Here the strain along [001] under uniaxial stress serves as the setting to be tuned. The goal is a minimum direct gap of 1.810 eV for GeS (Pnma), within 0.004 eV, as calculated with r2SCANh in VASP. Before these calculations, all structures were relaxed with r2SCAN+rVV10. Runs could be carried out at -1.6, -0.8, 0, +0.8 and +1.6 % and at no other setting.

The search begins at 0 %, which gives 1.840 eV. The result lies above the target. To find the direction, a second run follows at +0.8 %, giving 1.863 eV. A linear estimate from the last two results points to about −1.04 %. The run at −0.8 %, the closest available setting, gives 1.821 eV. A larger step in the same direction is needed. The run at −1.6 % gives 1.801 eV. Between the neighbouring settings −1.6 % and −0.8 %, the result passes the target of 1.810 eV. Neither of the two results is close enough to count. The closest is the one for −1.6 %, at 1.801 eV. The target would be reached at about −1.24 % if the result varied linearly between them.